The question is which of 11 crystals of three elements has a maximum zone-centre phonon frequency without LO shift of 188.55 cm⁻¹, within 30.00 cm⁻¹. I calculated the maximum zone-centre phonon frequency without LO shift for one candidate at a time, with PBEsol in GPAW. Below is the mean atomic mass of each candidate, known before the search.

\begin{tabular}{lr}
\hline
candidate & mean atomic mass (u) \\
\hline
NaLiH2 (P4/mmm) & 7.99 \\
Ca2SeS (P-6m2) & 47.80 \\
SrCuH3 (cubic perovskite) & 30.84 \\
Y4As2Te3 (P-6m2) & 98.70 \\
NbCu3S4 (P-43m) & 51.47 \\
ZrPb2O6 (P-3m1) & 66.85 \\
BaIBr (half-Heusler) & 114.71 \\
Li2CuSn (F-43m) & 49.03 \\
Co2NiGe (Heusler) & 62.30 \\
KMg2Ga (F-43m) & 39.36 \\
YTlS2 (R-3m) & 89.35 \\
\hline
\end{tabular}

For crystals of three elements, earlier results link the two properties in opposite directions. Those with a higher mean atomic mass mostly have a lower maximum zone-centre phonon frequency without LO shift. I picked candidates on that basis. BaIBr came first. Its maximum zone-centre phonon frequency without LO shift is 94.98 cm⁻¹. The result is below the target. I moved to a crystal with a lower mean atomic mass, YTlS2 with 89.35 u. It comes out at 266.22 cm⁻¹. A straight line through the last two results puts the target at a mean atomic mass of about 100.85 u. Y4As2Te3 comes nearest among those left, at 98.70 u. It gives 217.24 cm⁻¹. This is the one. The search among the crystals stops here.